Using PBEsol in VASP 6.6.1, I searched for the strain along [1-100] under uniaxial stress at which the calculated volume per atom of SrGa2 (P6/mmm) equals 25.00 Å³ to within 0.02 Å³. Calculations can be carried out only at the following settings: -0.8, 0, +0.8 and +1.6 %.

I started the search at +0.8 %, which gave 25.12 Å³. The value obtained so far was too high. Since stretching a crystal usually gives it more volume, I chose 0 % as the next setting, which gave 25.00 Å³. The result agrees with the target within the tolerance, and the search was complete after two runs.